# Finding the thickness of a film with (100) faces that gives RhO2 (rutile) a desired mean nearest-neighbour distance

Calculations with PBEsol in Quantum ESPRESSO 7.5 are used to determine the thickness of a film with (100) faces at which RhO2 (rutile) reaches a mean nearest-neighbour distance of 1.936 Å, allowing a deviation of 0.001 Å. Calculations are available only at 4.5, 6.7, 8.9 and 11.2 Å, so the answer can be given only in terms of these settings.

A first calculation at 11.2 Å gives a value of 1.938 Å. With the first run at one end of the range producing a value that was too high, only settings lying on one side were left to examine. Of these, 6.7 Å came next, and the result was 1.934 Å. Since the target falls between the results at 6.7 Å and 11.2 Å, a setting between them, 8.9 Å, is tried next, giving 1.936 Å. With this value inside the tolerance, the search is complete, having taken three runs in total.